# Search among crystals of space group Pmmm for a given shear modulus

This experiment searches 11 crystals of space group Pmmm for a shear modulus of 164 GPa, with a tolerance of 3 GPa. The shear modulus of each candidate is obtained separately with PET-OMat-S in UPET. The candidates and their volume per atom, as obtained in earlier calculations, are set out below.

| candidate | volume per atom (Å³) |
|---|---|
| Ta3WO8 | 12.23 |
| Ti2V2PdSi3 | 13.90 |
| Mn2Ni5Pt | 11.93 |
| Na2In3Sn2Pb | 27.26 |
| MnCrB4 | 7.56 |
| NbCoRuMo | 14.53 |
| HfTiNb2O8 | 12.07 |
| Mn6CuPt5 | 14.77 |
| Sn2Pb2TeS3 | 28.23 |
| Al2GaInNi4 | 13.01 |
| KHf2FeO6 | 14.52 |

Among crystals of space group Pmmm, earlier calculations indicate that a larger volume per atom usually goes with a lower shear modulus, and the search is guided accordingly.

1. First to be calculated is Ti2V2PdSi3, with 62 GPa.
2. Below target. Next: MnCrB4, smaller volume per atom (7.56 Å³). Result: 166 GPa.

The value 166 GPa for MnCrB4 satisfies the target of 164 GPa, which ends the search after two runs.